Crystals that contain lanthanum: picking one by its refractive index

We search 10 crystals that contain lanthanum for a refractive index of 1.420, within 0.020, calculating one candidate at a time with PBE in VASP 6.6.1.

We know the band gap of every candidate from earlier calculations. The table shows them.

```
candidate           band gap (eV)
La2MoO6 (R-3)                 2.4
LaYAl2O6 (P-3m1)              3.4
LaScO3 (P2_1/m)               3.9
LaLuCl2O2 (Imma)              4.5
LaYO3 (P2_1/m)                4.0
LaF3 (ReO3 type)              6.8
LiLaTi2O6 (P4/mmm)            2.0
La2Se2S (P-6m2)               1.3
La2YScO6 (Pm)                 3.5
LaGa2BiO6 (R3)                3.0
```

Here the band gap helps us. For crystals that contain lanthanum, earlier results show that a larger band gap mostly means a lower refractive index, so we pick candidates accordingly. We try LaScO3 first and find 2.034. That is too high, so we pick a crystal with a larger band gap: LaF3, at 6.8 eV, which gives 1.409. That matches what we want, so this crystal is our answer.